For LiMgP (half-Heusler), the strain along [110] under uniaxial stress is sought at which a volume per atom of 17.27 Å³ is obtained, with a tolerance of 0.01 Å³. All runs were carried out with LDA in GPAW 26.7.0. The settings accessible to the calculations are restricted to -0.5, 0, +0.5 and +1 %.

The search is started at 0 %, which yields 17.22 Å³.

It is known that stretching a crystal usually gives it more volume. With the value so far too low, +0.5 % was therefore calculated next, giving 17.27 Å³. The result therefore agrees with the target of 17.27 Å³ within the tolerance, so no further runs were made. In total, two runs were required.